There are 10 crystals of space group R-3m to choose from. The target is a maximum zone-centre phonon frequency without LO shift of 1011.3 cm⁻¹, with a tolerance of 30.0 cm⁻¹. The candidates are calculated one after another with PBE in the unnamed plane-wave code.

For each candidate, the mean nearest-neighbour distance is already known from earlier work. The table shows these values.

| candidate | mean nearest-neighbour distance (Å) |
|---|---|
| B6As | 1.79 |
| NbMoN2 | 2.19 |
| RbKCd2O3 | 2.43 |
| ZrSn3S8 | 2.60 |
| AlAu | 2.71 |
| Ga13Ge2 | 2.46 |
| BaSrO2 | 2.67 |
| Ge2B13 | 1.80 |
| TiWN2 | 2.13 |
| MgS2 | 2.28 |

We use a trend to guide the search. For crystals of space group R-3m, earlier results link a larger mean nearest-neighbour distance to a lower maximum zone-centre phonon frequency without LO shift in most cases.

I started with ZrSn3S8. The calculation gives 316.4 cm⁻¹. Since the value is too low, the search moves to a smaller mean nearest-neighbour distance. The next candidate is Ge2B13, with 1.80 Å. It gives 928.9 cm⁻¹. The value lies below the target. A crystal with a smaller mean nearest-neighbour distance is therefore next. This is B6As, at 1.79 Å. The result is 1000.8 cm⁻¹. The result lies within the tolerance. This crystal is the answer, found after three runs.